The ionisation energy of films with (010) faces and a search for a target value

The task is to find, among 8 films with (010) faces, a crystal with an ionisation energy of 4.25 eV. The tolerance is 0.04 eV. The calculations use rev-vdW-DF2 in CP2K, one candidate at a time.

The band gap of every candidate is known from earlier calculations. It is shown below.

\begin{tabular}{lrrr}
\hline
candidate & crystal structure & film & band gap (eV) \\
\hline
YSc3Ga2In3N9(010) & – & 7 Å, Ga at the surface & 0.28 \\
YScInN3(010) & – & 7 Å, Y at the surface & 1.17 \\
Ru2Te3Se(010) & – & 13 Å, Se at the surface & 0.22 \\
Lu2YSc3In3N9(010) & – & 7 Å, Lu at the surface & 1.05 \\
YIn2N3(010) & Immm & 4.8 Å & 0.29 \\
YSc3Al2In3N9(010) & – & 7 Å, Al at the surface & 0.70 \\
Ru2Te3S(010) & – & 13 Å, S at the surface & 0.16 \\
Si3Ge(010) & Imm2 & 12.8 Å, H-capped & 0.79 \\
\hline
\end{tabular}

For films with (010) faces, earlier results link band gap and ionisation energy. When the band gap is larger, the ionisation energy is mostly lower. This guides the search.

The first candidate is YSc3Al2In3N9(010). Its ionisation energy comes out at 4.90 eV.

Since the result is too high, the next candidate has a larger band gap. It is YScInN3(010), whose band gap is 1.17 eV. The calculation gives 4.17 eV.

A linear estimate suggests a band gap of about 1.12 eV. No remaining candidate is closer to this than Lu2YSc3In3N9(010), at 1.05 eV. The calculation gives 4.23 eV.

This value is close enough to 4.25 eV. The search is complete after three runs.